## Finding a target band gap in crystals that contain rubidium

Which of 8 crystals that contain rubidium has a band gap of 11.0 eV, within 0.3 eV? We calculate the band gap one candidate at a time with GLLB-SC in GPAW. Geometries were taken from an earlier relaxation with r2SCAN. For all candidates, the mean atomic mass is known in advance:

| candidate | mean atomic mass (u) |
|---|---|
| Rb2KAlF6 (Fm-3m) | 35 |
| Rb2PtCl6 (Fm-3m) | 64 |
| Rb2SnI6 (Fm-3m) | 117 |
| Rb2HfI6 (Fm-3m) | 123 |
| Rb2SnBr6 (Fm-3m) | 85 |
| Rb2SnCl6 (Fm-3m) | 56 |
| Rb2GeF6 (Fm-3m) | 40 |
| RbBrO3 (R3m) | 43 |

In crystals that contain rubidium, a smaller band gap mostly goes with a higher mean atomic mass, according to earlier results. This guides the search.

We calculate Rb2HfI6 first and get 3.5 eV. That falls short. A lower mean atomic mass should help, so we take Rb2SnCl6 with 56 u. It yields 4.8 eV. Below target. Rb2KAlF6 has a lower mean atomic mass, 35 u, and gives 12.6 eV. The linear estimate is a mean atomic mass of about 39 u. The closest remaining candidate is Rb2GeF6, at 40 u, which gives 11.0 eV. The result meets the target of 11.0 eV, so this is our crystal.